# Density of TiNi2PtSi4 (Pm) as a function of pressure

We search for the pressure that brings the density of TiNi2PtSi4 (Pm) to 7.500 g/cm³ within 0.050 g/cm³, using LDA in SIESTA. The setup permits calculations at 0, 5, 10 and 15 GPa and at no other settings.

The search begins at 0 GPa, which gives 7.414 g/cm³. The current result is too low, and pressure raises the density. The search therefore tries 10 GPa next and obtains 7.867 g/cm³. With the target bracketed by 0 GPa and 10 GPa, the next setting is 5 GPa. It returns 7.644 g/cm³. The search ends without a match. Settings 0 GPa and 5 GPa are neighbours and bracket the target of 7.500 g/cm³, yet both results fall outside the tolerance. Setting 0 GPa comes closest with 7.414 g/cm³. Linear interpolation between the two places the target at about 1.9 GPa.